We want to find the biaxial strain in the (0001) plane at which Ga2AsN (P3m1) has a density of 5.52 g/cm³, with a tolerance of 0.02 g/cm³. To do this, we run PBEsol calculations in VASP 6.6.1 at several settings. Only a fixed set of settings is available for the runs, namely -2.4, -1.2, 0, +1.2 and +2.4 %.

At -2.4 %, the starting point, the calculation yields 5.91 g/cm³.

The result so far is too high. Since stretching a crystal usually lowers its density, the next setting should lie on the side that corrects this, so we ran -1.2 %, which gave 5.81 g/cm³.

A linear estimate from the last two runs puts the target at roughly +2.3 %. The nearest setting available is +2.4 %, and the run there yields 5.52 g/cm³.

This meets the target within the tolerance, and the search stops here. All together, three runs were made.